At which thickness of a film with (110) faces does the band gap of AlAs (zinc blende) reach 0.204 eV, within 0.030 eV? We answer this with PBEsol calculations in VASP 6.6.1. Settings available for runs: 6, 10, 14.1 and 18.1 Å. Intermediate values are not covered.

Starting at 10 Å, the result is 0.690 eV. That is too high, and one run does not show which way to go, so a second run is made at 14.1 Å. It gives 0.740 eV. The result moved away from the target, and the next run goes the other way, to 6 Å. It gives 0.225 eV. The result lies within the tolerance, and the search ends after three runs.